For PbS (rock salt), the thickness of a film with (110) faces giving a minimum direct gap of 0.806 eV within 0.050 eV is sought through PBE calculations in GPAW. All structures had previously been relaxed at the PBEsol level. The accessible settings are limited to 4.2, 8.3, 12.5 and 16.7 Å.

At 4.2 Å, the initial calculation yields 1.901 eV.

Here the first setting, taken from one end of the range, gave too high a result. Consequently, the search moves to 8.3 Å, which gives 1.330 eV.

The last step went the right way but not far enough, so 12.5 Å is next. It gives 1.013 eV.

Since the previous step did not go far enough, 16.7 Å is tried and returns 0.841 eV.

This lies within the tolerance of the target, so the search ends after four runs.